The surface energy of 12 films with (11-20) faces is not yet known. One with 2.288 J/m², within 0.080 J/m², is wanted. They are calculated one at a time with PET-MAD-S 1.6 in UPET.

Earlier calculations give the mean nearest-neighbour distance for each candidate. They are listed below.

| candidate | crystal structure | film | mean nearest-neighbour distance (Å) |
|---|---|---|---|
| MoSiC2(11-20) | P6_3mc | 7.7 Å | 1.880 |
| SrHfB2C2(11-20) | P-3m1 | 4.4 Å | 1.964 |
| SiC2(11-20) | P3m1 | 4.4 Å | 1.638 |
| KHgAs(11-20) | P6_3/mmc | 6.8 Å | 2.810 |
| CaSi2(11-20) | CdI2 type | 3.9 Å | 2.632 |
| InTlS2(11-20) | R-3m | 3.8 Å | 2.641 |
| W2SiC(11-20) | P-6m2 | 8.9 Å | 2.227 |
| B3SbAsP(11-20) | P3m1 | 3.4 Å | 1.955 |
| ZrMoN2(11-20) | P-6m2 | 7.3 Å | 2.121 |
| ZnGeN2(11-20) | P3m1 | 9.6 Å | 1.844 |
| ZnSiBi2(11-20) | R3m | 4.5 Å | 2.615 |
| Mg2ZnHgTe4(11-20) | R3m | 4.6 Å | 2.679 |

The candidates are films with (11-20) faces. In earlier results for such crystals, a larger mean nearest-neighbour distance mostly went with a lower surface energy. This rule guides the search.

The first candidate is SrHfB2C2(11-20). Its surface energy comes out at 1.192 J/m². Since this falls short of the target, the search moves to a smaller mean nearest-neighbour distance. SiC2(11-20) has 1.638 Å and gives 2.278 J/m². This crystal is the one sought. No further candidates need checking.